At what volume per atom does MgSb (rock salt) reach a pressure of −0.1 GPa, to within 0.3 GPa? To find out, we run PBE calculations in the unnamed plane-wave code at several settings. The set of settings that can be run is fixed to 24.245, 24.948, 26.354, 27.057, 27.122 and 27.217 Å³.

We start at 27.057 Å³ and get −1.2 GPa. The result so far is too low. Since a smaller volume means a higher pressure, the next run moves to 24.948 Å³, which gives 2.6 GPa. The last two results, joined by a straight line, point to about 26.447 Å³. Running at the nearest available setting, 26.354 Å³, gives −0.1 GPa. The result falls within the tolerance, which completes the search.